At which pressure does the volume per atom of ZnPb2Te2Se (P3m1) reach 26.540 Å³, within 0.200 Å³? Calculations with r2SCAN in VASP 6.6.1 are used to find it. Runs are possible at 0, 1.5, 3 and 6 GPa only.

Run 1, at 0 GPa: 31.287 Å³. Value too high. The correction follows from the fact that pressure lowers the volume per atom, so 1.5 GPa is run next and gives 29.261 Å³.

From the last two runs, a linear estimate gives roughly 3.5 GPa. The closest setting that can be used is 3 GPa. It yields 27.956 Å³. A linear estimate from the last two runs puts the target near 4.6 GPa. The next run is at 6 GPa, the closest setting available, and gives 26.413 Å³. That meets the target of 26.540 Å³. Search complete.